Task: find the pressure that gives LiNbO3 (R3c) a minimum direct gap of 3.516 eV, within 0.006 eV. The answer comes from PBEsol calculations done in VASP. A run can be set up at 0, 1.5, 3 and 6 GPa, but not at any other setting.

At 0 GPa, the first value is 3.500 eV. The first result, from a setting at the edge of the range, falls short of the target. What is left lies on one side of that setting. The run with 1.5 GPa follows, and its result is 3.528 eV. The target of 3.516 eV lies between the results for 0 GPa and 1.5 GPa, which are neighbouring settings. Neither result is within the tolerance. The closer one is 1.5 GPa, with 3.528 eV. A straight line between the two results reaches the target at about 0.9 GPa.